**Which of the crystals that contain boron has the wanted volume per atom**

I looked for a crystal among 12 crystals that contain boron whose volume per atom is 17.50 Å³, allowing 0.20 Å³ either way, using PBEsol in VASP on one candidate at a time. Each candidate is listed with its mean atomic mass, known beforehand.

```
candidate  structure  mean atomic mass (u)
BPO4             I-4                  17.6
BN            P4/mmm                  12.4
SrB4          I4/mmm                  26.2
TiB2          P6/mmm                  23.2
YbRu3B2       P6/mmm                  83.0
BP         rock salt                  20.9
BN              P3m1                  12.4
BP         NiAs type                  20.9
LaB2N3         P-3m1                  33.8
BBi        rock salt                 109.9
TiB2        fluorite                  23.2
LuRh3B2       P6/mmm                  84.2
```

The choice is guided by earlier results for crystals that contain boron, where a higher mean atomic mass has mostly come with a larger volume per atom. Starting with BPO4, I obtain a volume per atom of 10.60 Å³. That is too low, so I take a crystal with a higher mean atomic mass: BBi, with 109.9 u. It gives 17.63 Å³. The result is close enough to 17.50 Å³, which makes this the crystal I was after.